### Finding the biaxial strain in the (0001) plane that gives Li2Ta3NbAg2O12 (R3) a chosen density

For Li2Ta3NbAg2O12 (R3), which biaxial strain in the (0001) plane gives a density of 7.275 g/cm³? Within 0.020 g/cm³ is close enough. Calculations with PET-OMat-S in UPET will tell. Only a fixed set of settings is allowed: -1.6, -0.8, 0, +0.8 and +1.6 %.

We start at +1.6 %. The result is 7.212 g/cm³. The current value is too low. It is known that stretching a crystal usually lowers its density. This points towards +0.8 %, which gives 7.289 g/cm³. This is close enough: 7.289 g/cm³ at +0.8 %. The search is over after two runs.